Calculations with PBEsol, performed in the unnamed plane-wave code, are used to locate the compressive stress along z at which Mg2Ge (antifluorite) has a shortest interatomic distance of 2.761 Å, within 0.002 Å. Calculations are available only at the following settings: -5, -3, -1 and 0 GPa.

Starting at -5 GPa gives a value of 2.790 Å.

Since the first run already used an extreme setting and its result came out too high, there was no choice about the direction of the next step. That step was -3 GPa, with a result of 2.775 Å.

A straight line through the previous two results meets the target at approximately -1.1 GPa. Running at the nearest available setting, -1 GPa, gives 2.762 Å.

The value is acceptably close to 2.761 Å, and no further runs are required.